This protocol describes a search through 9 crystals that contain iron for a Debye temperature of 232.6 K, within 20.0 K. The candidates are calculated one by one with UPET 0.3.1 at the PET-OMat-S level. For every candidate, the mean atomic mass is known beforehand. It is given in the following table.

```
candidate	structure	mean atomic mass (u)
Ga2FeSe4	I-42m	73.0
CrFeB8	C2/m	19.4
MnFe4Co6Ni5	Fmmm	57.8
Sr3CdFe2O6	C2/m	48.6
Fe2CoNiB2	Fmm2	41.8
FeBC	P6_3mc	26.2
FeRuSb4	P2_12_12	107.3
CaYFe2O5	P4/mmm	35.6
Fe2Ni3	Immm	57.6
```

Previous results for crystals that contain iron suggest a rule we can use here: a higher mean atomic mass mostly comes with a lower Debye temperature. We pick candidates accordingly.

The first candidate is Fe2CoNiB2. Its Debye temperature comes out as 612.5 K. Too high. The next candidate should have a higher mean atomic mass, so we take Ga2FeSe4, whose mean atomic mass is 73.0 u. Result: 232.5 K. Hence this crystal is the one we set out to find, and the search ends.